Using SIESTA 5.4.2 with AM05, I searched for the biaxial strain in the (001) plane at which the volume per atom of ZnAu (CsCl type) comes to 15.335 Å³, within 0.006 Å³. Calculations were possible at -2, -1, 0, +1 and +2 %, and at no other settings.

Run 1 at 0 % comes out at 15.346 Å³.

The value so far is too high. Since stretching a crystal usually gives it more volume, the next run goes to -2 %, which gives 15.294 Å³.

Target is somewhere between -2 % and 0 %. Next run at -1 %: 15.332 Å³.

Good enough. The search ends here, after three runs in total.